## Search for a given elastic constant C33 among crystals of space group R3 that contain oxygen

The question addressed here is which of 12 crystals of space group R3 that contain oxygen has an elastic constant C33 of 279 GPa, within 8 GPa. The elastic constant C33 is calculated for one candidate at a time with SevenNet-l3i5 in SevenNet.

The mean nearest-neighbour distances of the candidates are known from previous calculations and are given below.

| candidate | mean nearest-neighbour distance (Å) |
|---|---|
| Sc3Al4GaO12 | 1.923 |
| Ti2CdGeO6 | 1.964 |
| TiAlGa2O6 | 1.934 |
| LiHf2BiO6 | 2.100 |
| ScAl3O6 | 1.901 |
| AlBi3O6 | 2.083 |
| HfTiInCuO6 | 2.005 |
| CaSc2HfO6 | 2.088 |
| ScGa3O6 | 1.963 |
| MgZnGe2O6 | 1.924 |
| ScIn3O6 | 2.128 |
| CdBiO3 | 2.216 |

Prior results for crystals of space group R3 that contain oxygen suggest that the elastic constant C33 is mostly lower where the mean nearest-neighbour distance is larger, and the search makes use of this relation.

The first calculation concerns ScIn3O6 and yields an elastic constant C33 of 206 GPa. Because this value is below the target, the next calculation concerns AlBi3O6, whose mean nearest-neighbour distance is smaller, at 2.083 Å. It returns 93 GPa. Against the expectation from the rule of thumb, AlBi3O6 gives a value further from the target. The mean nearest-neighbour distance is therefore not the sole factor, and the search proceeds. As the result is too low, ScAl3O6 is chosen next, its mean nearest-neighbour distance of 1.901 Å being smaller. It produces 346 GPa. A linear estimate from the last two results puts the target near a mean nearest-neighbour distance of 1.949 Å. Of the candidates still available, ScGa3O6, at 1.963 Å, is closest, and its calculation yields 272 GPa. This crystal thus satisfies the condition of the search, which ends here.